Find, with PBEsol in VASP, the pressure that gives Si7Ge (Pmm2) a change in volume per atom of -4.0 % within 0.1 %. Runs are possible only at 1, 2, 3 and 4 GPa.

Start at 3 GPa, which gives -3.0 %. Too high, so a probe at 4 GPa follows and gives -4.0 %. This matches -4.0 % within the tolerance. The search ends after two runs.